Question: at which thickness of a film with (11-20) faces does the electron affinity of AlInAs2 (P3m1) reach 3.94 eV, within 0.02 eV? I answer it with LDA calculations in PySCF. The geometries come from an earlier relaxation with HSE06. I can only run the calculations at 4.1, 8.3, 12.4 and 16.6 Å.

Run 1, at 4.1 Å, gives 3.74 eV.
My first run was at one end of the range of settings, and its value came out too low. That leaves only settings on one side, so I ran 12.4 Å next. It gives 4.11 eV.
Since the target falls between 4.1 Å and 12.4 Å, the next run is at 8.3 Å, which gives 3.95 eV.
This is close enough to 3.94 eV, and the search ends.